The task: find the biaxial strain in the (001) plane at which W (bcc) has an in-plane stress of -8.8 GPa, within 2.0 GPa. We calculate with AM05 in VASP 6.6.1. Runs are available at -3, -1.5, +1.5 and +3 % and at no other setting, so the answer must be one of these.

We begin at +3 %, which gives 16.9 GPa.

The last value is too high, and more stretching needs more tensile stress. So we step to -1.5 %, where the calculation returns -10.0 GPa.

The result matches -8.8 GPa within the tolerance, which ends the search.

An interpolation gives about -1.30 % as the setting for exactly -8.8 GPa.